## Finding the biaxial strain in the (001) plane that gives SiO2 (rutile) the wanted in-plane stress

Goal: find the biaxial strain in the (001) plane at which the in-plane stress of SiO2 (rutile) is 4.62 GPa, give or take 1.00 GPa. The calculations are done with PBEsol in Quantum ESPRESSO. Only a fixed set of settings is available for runs, namely -2, -1, +1 and +2 %.

Starting at +2 %, we get 8.98 GPa. We know that more stretching needs more tensile stress. With the current value too high, that points toward +1 %, which comes out at 4.84 GPa. This falls inside the tolerance, so the search is finished.